Using GPAW with PBE, the effective hole mass is calculated for one of 12 crystals of three elements after another, until one comes within 0.030 mₑ of 1.096 mₑ.

For each candidate, the band gap is known from earlier calculations:

```
candidate	band gap (eV)
CaGa2Se4 (I-4)	2.22
K6ZnTe4 (P6_3mc)	1.62
Y2MgTe4 (P-6m2)	1.09
NaNbS2 (P6_3/mmc)	0.61
Sc4Al3N7 (C2/m)	0.66
ScInN2 (R-3m)	1.89
Pb2SeS (Fd-3m)	0.40
Sc2GeSe4 (I-4m2)	0.53
HfSiO4 (Pmc2_1)	4.85
In2CdS4 (spinel)	1.06
Zn3CdTe4 (P3m1)	0.80
SrSnSe2 (Fd-3m)	1.48
```

In earlier results for crystals of three elements, the ones with a larger band gap mostly had a larger effective hole mass as well. This serves as a guide for the search.

The first candidate is Sc4Al3N7, and its effective hole mass comes out as 0.443 mₑ. Since the result is below the target, a crystal with a larger band gap comes next. K6ZnTe4, at 1.62 eV, gives 0.792 mₑ. The last two results, joined by a straight line, suggest a band gap of about 2.46 eV. Next is therefore CaGa2Se4, at 2.22 eV, the nearest remaining candidate, giving 1.087 mₑ. So this is the crystal in question, and the search stops after three runs.